At which strain along [110] under uniaxial stress does the volume per atom of GaAlSb2 (P-4m2) come to 30.362 Å³, within 0.020 Å³? We answer this with calculations using PBE in VASP. Calculations were possible only at 0, +1, +2 and +3 %.

We start at 0 %, which gives 30.133 Å³. The value so far is too low. Since stretching a crystal usually gives it more volume, the next setting should lie on the side that corrects this, so we try +2 %, which gives 30.370 Å³. This run, at +2 %, gives 30.370 Å³ and meets the target, so we stop after two runs. From interpolation between the runs, exactly 30.362 Å³ corresponds to roughly +1.93 %.